Aim: find the biaxial strain in the (0001) plane at which the volume per atom of IrRu (P-3m1) reaches 13.328 Å³, within 0.030 Å³. Calculations with SCAN in VASP answer this. The choice of setting is limited to -3, -2, -1 and 0 %.

At 0 %, the first run gives 13.489 Å³. Result so far: too high. From physics, stretching a crystal usually gives it more volume. The search therefore continues with -2 %, which gives 13.127 Å³. From the last two runs, a straight line puts the target at about -0.9 %. At -1 %, the closest setting, the run gives 13.309 Å³. The run at -1 % gives 13.309 Å³. This meets the target of 13.328 Å³. Total: three runs.

The table gives every run in sequence.

| strain (%) | volume per atom (Å³) |
|---|---|
| 0 | 13.489 |
| -2 | 13.127 |
| -1 | 13.309 |